For MgTiO3 (R-3), the question was at which strain along [11-20] under uniaxial stress its minimum direct gap would equal 3.513 eV, within 0.005 eV. It was answered with PBEsol calculations run in VASP. The settings open to the runs were limited to -3, -2, -1 and 0 %.

The search began at 0 %, which gave 3.608 eV. The value from the first run, made at the edge of the available settings, was too high. This left settings on one side only. −1 % came next and gave 3.581 eV. A linear estimate from the last two runs put the target at about −3.5 %, so the next run was at −3 %, the closest setting available. It gave 3.514 eV. The result matched the target of 3.513 eV within the tolerance, and no further runs were made.